The task is to find which of 12 crystals that contain silicon has a minimum direct gap of 1.8 eV, within 0.2 eV. The minimum direct gap is calculated for one candidate at a time with PBE in GPAW.

For each candidate, the mean nearest-neighbour distance is available from earlier work and is summarised here.

| candidate | structure | mean nearest-neighbour distance (Å) |
|---|---|---|
| SiC | R-3m | 1.76 |
| TiSi5N8 | R-3m | 1.84 |
| SiGe | P2_1/m | 2.40 |
| SiGe5 | Imm2 | 2.45 |
| Si5Ge6Pb | C2 | 2.45 |
| SiC3 | P-4m2 | 1.70 |
| HfSi7C8 | P3m1 | 1.92 |
| LaScSi2O7 | C2 | 1.76 |
| ZrSi3O8 | P3 | 1.66 |
| Si3GeSn2 | I-4m2 | 2.54 |
| Mg3Si2SnN6 | P31m | 1.86 |
| Si3Sn | R3m | 2.43 |

The choice is guided by a trend seen in earlier results for crystals that contain silicon: where the mean nearest-neighbour distance is larger, the minimum direct gap is mostly smaller.

The search began with SiGe5. Its minimum direct gap came out as 0.2 eV.

The value lies below the target. The next calculation was for HfSi7C8, which has a smaller mean nearest-neighbour distance (1.92 Å), and the result was 1.3 eV.

As the value is too low, the search moved to a smaller mean nearest-neighbour distance, choosing TiSi5N8 (1.84 Å). The calculation gave 0.9 eV.

The rule of thumb did not hold for TiSi5N8, whose result lies further from the target. The mean nearest-neighbour distance alone is not decisive, so the search proceeds. As the value is too low, the search moved to a smaller mean nearest-neighbour distance, choosing ZrSi3O8 (1.66 Å). The calculation gave 5.1 eV.

The result exceeds the target. The next candidate is therefore SiC, whose mean nearest-neighbour distance is larger at 1.76 Å. Its result was 1.8 eV.

This identifies the crystal in question, and no further candidates were examined.